Among 11 films that contain oxygen, we look for one with an electron affinity of 2.0 eV ± 0.2 eV. Candidates are calculated one by one with r2SCAN in the unnamed code. Structures had been relaxed with PBEsol before these calculations. From earlier calculations, the candidates have the following band gaps:

| candidate | crystal structure | film | band gap (eV) |
|---|---|---|---|
| SiO2(010) | Pna2_1 | 10.6 Å | 4.36 |
| SnO2(001) | rutile | 6.4 Å | 1.41 |
| Bi2SeO2(100) | I4/mmm | 7.7 Å | 1.72 |
| ZnGeO3(11-20) | R-3 | 7.5 Å | 2.55 |
| Zn3CdO4(11-20) | P3m1 | 8.2 Å | 1.33 |
| MgZnO2(11-20) | P3m1 | 6.5 Å | 2.57 |
| ZnSnO3(001) | – | 12 Å, O at the surface | 2.19 |
| Ba2LaTaO6(010) | C2/m | 6.0 Å | 2.73 |
| YAlO3(11-20) | R-3c | 10.5 Å | 4.77 |
| SbPO4(010) | P2_1/m | 18.2 Å | 4.09 |
| ZrTiPb2O6(010) | Amm2 | 8.0 Å | 3.18 |

In earlier results for films that contain oxygen, band gaps and electron affinities mostly move in opposite directions. A larger band gap thus suggests a smaller electron affinity.

The first candidate is Zn3CdO4(11-20). Its electron affinity comes out as 4.7 eV.

Since the value is too high, the next candidate has a larger band gap: SbPO4(010), with 4.09 eV. Result: 2.9 eV.

The result is above the target. A larger band gap is needed, so YAlO3(11-20) (4.77 eV) comes next and gives 2.1 eV.

This crystal meets the target 2.0 eV, and the search ends.